Selection from crystals of two elements on the basis of minimum direct gap

The aim was to find which of 11 crystals of two elements has a minimum direct gap of 3.131 eV to within 0.200 eV. Candidates were calculated one after another with the unnamed plane-wave code at the r2SCAN level. The crystal structures had been relaxed beforehand with PBEsol.

The table below summarizes the mean atomic mass of the candidates, which was known prior to the search.

| candidate | structure | mean atomic mass (u) |
|---|---|---|
| HfO2 | rutile | 70.16 |
| CdSe | wurtzite | 95.69 |
| CaF2 | Pnma | 26.02 |
| TiO2 | I4/m | 26.62 |
| BeTe | wurtzite | 68.31 |
| Y2O3 | Ia-3 | 45.16 |
| Ga2O3 | Ia-3 | 37.49 |
| GaCl2 | Pnna | 46.87 |
| Hf3N4 | I-43d | 84.50 |
| OsSi | P2_13 | 109.16 |
| SiC | zinc blende | 20.05 |

For crystals of two elements, earlier results indicate that the minimum direct gap is mostly smaller when the mean atomic mass is higher. This relation was applied in selecting the candidates.

For SiC, the first candidate, the minimum direct gap was calculated as 5.057 eV. The value being above the target, the next candidate was GaCl2, which has a higher mean atomic mass (46.87 u). It gave 3.907 eV. A straight line through the last two results put the target at a mean atomic mass of about 64.97 u. Of the candidates left, BeTe came nearest, at 68.31 u, and gave 3.268 eV. This crystal matches the target of 3.131 eV within the tolerance and was accordingly taken as the result of the search.